To find the share of N replaced by Sb at which AlN (wurtzite) has a volume per atom of 10.807 Å³ within 1.000 Å³, runs at several settings are calculated with r2SCAN in the unnamed plane-wave code. Calculations are available only at 0, 25, 75 and 100 %.

The search begins at 25 %, which gives 14.860 Å³.

The result lies above the target. Since one run cannot show the direction, a second one is made at 0 %. It yields 10.405 Å³.

The result is within the tolerance, and with that the search is complete after two runs.